**SmClO (P4/nmm): adjusting biaxial strain in the (110) plane to reach a chosen mean nearest-neighbour distance**

At which biaxial strain in the (110) plane does the mean nearest-neighbour distance of SmClO (P4/nmm) come to 2.561 Å, within 0.002 Å? We answer this with PET-OMat-S runs in UPET. We can run the calculations only at -0.8, 0, +0.8 and +1.6 %.

The run at 0 % gives 2.575 Å. The current value is too high. Because stretching a crystal usually moves its atoms apart, the search continues with -0.8 % and gets 2.561 Å. That lies close enough to 2.561 Å, and the search ends after two runs.